**Screening crystals of space group I-4m2 for a target density**

Out of 11 crystals of space group I-4m2, we want the one with a density of 2.50 g/cm³, within 0.20 g/cm³. Calculations use PBEsol in VASP 6.6.1 and treat one candidate at a time. The following table gives the known mean atomic mass of each candidate.

| candidate | mean atomic mass (u) |
|---|---|
| Si9C | 26 |
| CaAuPdSi2 | 80 |
| SrZnCuGe2 | 72 |
| Ga2BSbAs2 | 70 |
| NiCu8Sn3 | 77 |
| Ti2V2CN | 37 |
| Al5Sb2P3 | 47 |
| Mg2Cd3Te5 | 102 |
| Al5AsP2N2 | 30 |
| Mg3Se2S | 44 |
| SrVNiAs2 | 69 |

Previous results for crystals of space group I-4m2 indicate that the density is mostly higher when the mean atomic mass is higher. That helps us choose among the candidates.

The first candidate is Al5Sb2P3, and its density comes out as 3.31 g/cm³. The value exceeds the target. Next is Ti2V2CN, with a lower mean atomic mass, namely 37 u. The calculation gives 5.28 g/cm³. This is a step in the wrong direction: Ti2V2CN moved away from the target even though the mean atomic mass suggested otherwise. We carry on. As the value exceeded the target, Si9C, whose mean atomic mass is lower at 26 u, was calculated next and gave 2.47 g/cm³. This is the crystal that meets the target of 2.50 g/cm³, so the search is complete.